Searching over the pressure for a wanted density of GePb5C4 (R3m)

Here we search for the pressure that gives GePb5C4 (R3m) a density of 9.81 g/cm³, to within 0.03 g/cm³. The calculations are done with MACE-MPA-0, using MACE 0.3.16. To answer this, we work with a short list of settings: 0, 1.5, 3 and 6 GPa. No other settings can be used for the runs.

Our first calculation is at 0 GPa, and the result is 9.14 g/cm³. Let us use what we know from physics. The current value is too low, and pressure raises the density. That points us toward 1.5 GPa, and the calculation gives 9.34 g/cm³. The last two runs define a straight line, and that line reaches the target near 5.0 GPa. The closest setting on offer is 6 GPa. It gives 9.82 g/cm³. That result lies within the tolerance, and we can stop here. The search took three runs.